The aim is to find the strain along [001] under uniaxial stress at which the volume per atom of HfTiSi4 (F222) reaches 15.07 Å³, within 0.01 Å³. This is determined by calculations with MACE-MPA-0 in MACE. Calculations are available only at the following settings: -1, 0, +1 and +2 %.

The search begins at 0 %, where the result is 15.15 Å³.

At this stage the result is too high. It is known that stretching a crystal usually gives it more volume. The search therefore moves to -1 %, where the calculated value is 15.07 Å³.

This value agrees with the target of 15.07 Å³ within the tolerance, so no further run is required.